A search of crystals that contain cadmium for a given band gap

The question in this section is which of 10 crystals that contain cadmium has a band gap of 5.00 eV, to within 0.07 eV. The band gap was calculated one candidate at a time with LDA in GPAW 26.7.0. Prior to the calculations reported here, each structure was relaxed with PBEsol. Below is a table of the candidates with their mean atomic mass, which is already known.

\begin{tabular}{lr}
\hline
candidate & mean atomic mass (u) \\
\hline
MgCd5TeSe5 (Cm) & 92.4 \\
ZnCdTe2 (P3m1) & 108.2 \\
Mg3CdO4 (Amm2) & 31.2 \\
AlCd2AgTe4 (I-42m) & 108.8 \\
Mg3CdF8 (C2/m) & 28.1 \\
Mg2ZnCdSe4 (Pm) & 67.8 \\
CdCuAgSnSe4 (I-4) & 89.8 \\
Cd2HgTe2Se (P3m1) & 126.6 \\
MgCd2S3 (I-4m2) & 57.6 \\
Mg2ZnCdO4 (P4mm) & 36.3 \\
\hline
\end{tabular}

In earlier results for crystals that contain cadmium, the mean atomic mass and the band gap mostly move in opposite directions, with a higher mean atomic mass going with a smaller band gap, and this guided the choice.

For the first candidate, Mg2ZnCdO4, the band gap is 0.59 eV. Since the result is too low, I moved to Mg3CdF8, whose mean atomic mass is lower at 28.1 u, and this gives 5.03 eV. This is within the tolerance, so this crystal is the one that was being looked for.